The task was to find the biaxial strain in the (0001) plane that brought the mean nearest-neighbour distance of Cd2AsCl (P3m1) to 2.660 Å, within 0.002 Å. Calculations were done with PBE in VASP 6.6.1. The search was limited to the settings for which runs were possible, namely -1, 0, +1 and +2 %.

A first run at 0 % gave 2.649 Å.

So far the value had been too low. As stretching a crystal usually moves its atoms apart, the search continued at +1 %, where the result was 2.659 Å. This was within the tolerance, and the search ended after two runs.